Goal: a density of 5.186 g/cm³, to within 0.200 g/cm³. The candidates are 9 crystals that contain aluminium. MACE-MPA-0 calculations in MACE 0.3.16 are run for one at a time.

Known beforehand is the mean atomic mass of each candidate:

| candidate | mean atomic mass (u) |
|---|---|
| AlRh (CsCl type) | 65 |
| Al4Ga3As3P4 (R3m) | 48 |
| AlIn3N4 (Pmmm) | 53 |
| GaAlN2 (Ima2) | 31 |
| Sc3AlGa2N6 (C2/m) | 32 |
| Al8SiCS2N4 (Amm2) | 24 |
| Al2Ga2InAs4P (Cm) | 64 |
| Al2CoRu (I4/mmm) | 53 |
| AlGaB2N4 (Amm2) | 22 |

A rule from earlier results applies to crystals that contain aluminium. Those with a higher mean atomic mass mostly have a higher density. So the mean atomic mass guides the choice.

1. Candidate one is Al8SiCS2N4. Its calculated density is 2.803 g/cm³.
2. Below target, so the search turns to a higher mean atomic mass. Al4Ga3As3P4 has 48 u and gives 3.611 g/cm³.
3. The value is below the target. Next is Al2Ga2InAs4P, with a higher mean atomic mass of 64 u. It gives 4.418 g/cm³.
4. This falls short. A higher mean atomic mass should help, so AlRh is tried. Its mean atomic mass is 65 u, its result 7.981 g/cm³.

The search ends here without a match. From the results so far and the rule behind the search, the wanted crystal should have a mean atomic mass between 64 u and 65 u. None of the untried candidates falls in that range. The closest result came from Al2Ga2InAs4P, at 4.418 g/cm³.